### A target substitution energy among point defects in crystals that contain magnesium

Here the question is which of 10 point defects in crystals that contain magnesium has a substitution energy of 3.71 eV, within 0.30 eV. To answer it, I calculate the substitution energy with PBE in VASP 6.6.1, one crystal at a time.

Earlier calculations give the change in volume per atom of each candidate, listed in the table below.

\begin{tabular}{lrrr}
\hline
candidate & crystal structure & defect & change in volume (\%) \\
\hline
Mg4SiSnO8 & F-43m & Al-doped, cell of 28 atoms & 0.5 \\
Mg2ZnCdO4 & P4/mmm & Na-doped, cell of 32 atoms & 0.1 \\
MgZnSe2 & R-3m & Cu-doped, cell of 28 atoms & -0.7 \\
MgZn2O3 & P3m1 & Al-doped, cell of 36 atoms & -0.2 \\
MgH2SeO5 & C2/c & S-doped, cell of 36 atoms & -2.1 \\
Mg2Cd & Cmcm & Pb-doped, cell of 36 atoms & 1.8 \\
MgCd3 & P6\_3/mmc & Hg-doped, cell of 24 atoms & 0.1 \\
SrMg2N2 & P-3m1 & C-doped, cell of 30 atoms & 1.4 \\
Mg2Zn5O7 & R3m & Ag-doped, cell of 42 atoms & 1.3 \\
Mg6HgSn & P4/mmm & Ga-doped, cell of 32 atoms & -1.0 \\
\hline
\end{tabular}

Within point defects in crystals that contain magnesium, the earlier data show that a larger change in volume per atom usually means a higher substitution energy. This guides which crystal I look at next.

My first calculation is for S-doped MgH2SeO5, and it gives -3.20 eV.

Too low, so the next candidate should have a larger change in volume per atom. I pick C-doped SrMg2N2, with 1.4 %, which gives 3.64 eV.

With this crystal I have found the one with 3.71 eV, after two runs in all.